Searching crystals of space group Cm that contain germanium for a chosen density

Among 11 crystals of space group Cm that contain germanium, we look for one with a density of 3.5 g/cm³, within 0.2 g/cm³. We calculate candidates one by one with PET-MAD-S 1.6 in UPET.

The mean atomic mass is known for all candidates. The table collects it.

<table>
<tr><th>candidate</th><th>mean atomic mass (u)</th></tr>
<tr><td>SiGe3Sn4</td><td>90.10</td></tr>
<tr><td>VWSi3Ge</td><td>65.28</td></tr>
<tr><td>Ge4P2IBr</td><td>69.91</td></tr>
<tr><td>Hf2Si3GeN8</td><td>44.71</td></tr>
<tr><td>Si3Ge3PbC</td><td>65.17</td></tr>
<tr><td>Si5GePb2</td><td>78.43</td></tr>
<tr><td>Ge2Sb2Te5</td><td>114.09</td></tr>
<tr><td>Si7Ge</td><td>33.65</td></tr>
<tr><td>Si7Ge3Sn2</td><td>54.33</td></tr>
<tr><td>Si2Ge2SnC</td><td>55.36</td></tr>
<tr><td>Si3GeSnC3</td><td>38.95</td></tr>
</table>

For crystals of space group Cm that contain germanium, earlier results link a higher mean atomic mass to a higher density in most cases. We let this steer the search.

We begin the search with VWSi3Ge and obtain 8.1 g/cm³.

That is too high, so we turn to a crystal with a lower mean atomic mass: Si7Ge, with 33.65 u. It gives 2.7 g/cm³.

Joining the last two results with a straight line, we expect the target near a mean atomic mass of 38.34 u. The nearest candidate left is Si3GeSnC3, with 38.95 u. It yields 4.7 g/cm³.

With a target of 3.5 g/cm³, the results and the search rule bound the mean atomic mass below by 33.65 u and above by 38.95 u. No untried candidate lies within these bounds, so the search stops after three runs without a result. The closest result is that of Si7Ge, 2.7 g/cm³.